Calculations with PBEsol in VASP 6.6.1 are used to find the strain along [010] under uniaxial stress that brings the volume per atom of TaW3Mo2 (Cm) to 15.84 Å³, within 0.01 Å³. Calculations can be done at -3, -2, -1 and 0 % and at no other setting.

At 0 %, the first run gives 15.86 Å³. It is known that stretching a crystal usually gives it more volume. With the current value too high, the search continues at -1 %, which yields 15.80 Å³. The search ends without a setting within the tolerance. Between -1 % and 0 %, which are adjacent, the result crosses 15.84 Å³, and 0 % comes closest with 15.86 Å³. Interpolating linearly between them gives roughly -0.3 %.